### Tuning the volume per atom of NiAuSn8 (C222) by biaxial strain in the (001) plane

Task: find the biaxial strain in the (001) plane at which the volume per atom of NiAuSn8 (C222) reaches 22.8 Å³, within 0.1 Å³. Calculations with PBEsol in SIESTA answer this. Runs are possible only at -3, -2, -1 and 0 %.

A first calculation at 0 % returns 23.8 Å³.

Current value: too high. It is known that stretching a crystal usually gives it more volume. Accordingly, -2 % comes next and gives 23.1 Å³.

From the last two runs, a linear estimate gives roughly -2.9 %. -3 % is the nearest setting on offer, and it yields 22.8 Å³.

That is within the tolerance of the target, so the search ends.